**Searching among crystals that contain germanium for a crystal with a prescribed density**

Which of 12 crystals that contain germanium has a density of 5.82 g/cm³, to within 0.30 g/cm³? To answer this, the density is calculated candidate by candidate with PET-MAD-S 1.6, using UPET.

The table below gives the known mean atomic mass of all candidates.

| candidate | structure | mean atomic mass (u) |
|---|---|---|
| Si12Ge3Sn | Cm | 42.1 |
| GeSn2N4 | P2_1/m | 52.3 |
| MgGa2GeN4 | Pmm2 | 36.6 |
| ZrTi3Si4Ge4 | C2 | 53.1 |
| Ti3Co3SiGe2 | P-6 | 54.9 |
| ZnRh2Ge3 | Fmm2 | 81.5 |
| Sc2AgGeN4 | P-6m2 | 40.8 |
| Si3Ge5 | Amm2 | 55.9 |
| Sr2AuPd3Ge4 | C222 | 98.2 |
| SiGe | P-6m2 | 50.4 |
| TaPtGe | P4/nmm | 149.6 |
| W3Si5Ge | Cm | 85.0 |

For crystals that contain germanium, earlier results indicate that a higher mean atomic mass mostly comes with a higher density, so the next candidate is picked accordingly. For ZnRh2Ge3, with which the search opens, the result is 8.69 g/cm³. Since the result lies above the target, we turn to a crystal with a lower mean atomic mass, namely ZrTi3Si4Ge4 at 53.1 u. It gives 5.67 g/cm³. This crystal thus meets the target within the tolerance, which concludes the search after two runs.